For Sr2TaBiO6 (Amm2), find the biaxial strain in the (010) plane that gives a minimum direct gap of 1.94 eV, to within 0.03 eV. You compute each setting with PBEsol in Quantum ESPRESSO. Only the settings -2, -1, 0, +1 and +2 % are available for runs.

Run one uses 0 % and returns 1.64 eV. The value is below the target. A single run gives no direction, so you try +2 % next and get 1.38 eV. A straight line through the two latest points meets the target at roughly −2.3 %. At −2 %, the nearest setting, the result is 1.93 eV. This lies within the tolerance, so the search stops.